# Finding a crystal with a set band gap among crystals of two elements

To find which of 10 crystals of two elements reaches a band gap of 2.4 eV within 0.2 eV, we ran PBE0 calculations in the unnamed code, one candidate at a time. Before these calculations, all structures had already been relaxed with PBE+D3(BJ).

For each candidate, the mean atomic mass was known beforehand:

| candidate | mean atomic mass (u) |
|---|---|
| TiF4 (I4/mmm) | 25 |
| PbF4 (I4/mmm) | 57 |
| SnF4 (I4/mmm) | 39 |
| GaTe (P-6m2) | 99 |
| InS (R3m) | 73 |
| CrO3 (Ama2) | 25 |
| WS2 (R3m) | 83 |
| GeF4 (I4/mmm) | 30 |
| GaSe (P-6m2) | 74 |
| GaS (P-6m2) | 51 |

Earlier results for crystals of two elements showed that those with a higher mean atomic mass mostly have a smaller band gap. This guided the choice of candidates. The first candidate was GeF4, and its band gap came out as 6.9 eV. Since the result was too high, we chose WS2, with a higher mean atomic mass (83 u). Its result was 2.1 eV. From a linear estimate through the last two results, the target lay near a mean atomic mass of 80 u. Of the candidates left, GaSe came closest with 74 u. It gave 2.3 eV. That matched the target of 2.4 eV, and no further crystals were checked.